At which biaxial strain in the (100) plane does Si5Ge3 (Amm2) have a volume per atom of 21.37 Å³, within 0.06 Å³? This is determined with Tersoff calculations in LAMMPS. Permitted settings for the runs are -2, -1, 0, +1 and +2 %. Intermediate values are not available.

A first calculation at 0 % yields 20.95 Å³.

The current value is too low, and stretching a crystal usually gives it more volume. The search therefore moves to +1 %. The result there is 21.26 Å³.

The last step went the right way but not far enough. The next run, at +2 %, gives 21.56 Å³.

Look at +1 % and +2 %. No other setting lies between them. The target of 21.37 Å³ falls between their results. But both results miss the tolerance. So the search ends with +1 % as the closest, at 21.26 Å³. Drawing a straight line between the two results gives about +1.4 %.